We seek the biaxial strain in the (100) plane at which Ga4SbAsP2 (Pmm2) has a volume per atom of 24.40 Å³. A deviation of 0.07 Å³ is accepted. The volume per atom is calculated with PBE, using VASP. Only the settings -2, -1, 0, +1 and +2 % can be computed. Values between them are not available.

We begin at 0 %. The result is 23.64 Å³.
So far the result is too low. It is known that stretching a crystal usually gives it more volume. The search therefore moves to +1 %. The value there is 24.00 Å³.
Drawing a straight line through the last two points, we expect the target near +2.1 %. The run at +2 %, the nearest setting, gives 24.37 Å³.
With 24.37 Å³ at +2 %, the target is met. The search is finished after three runs.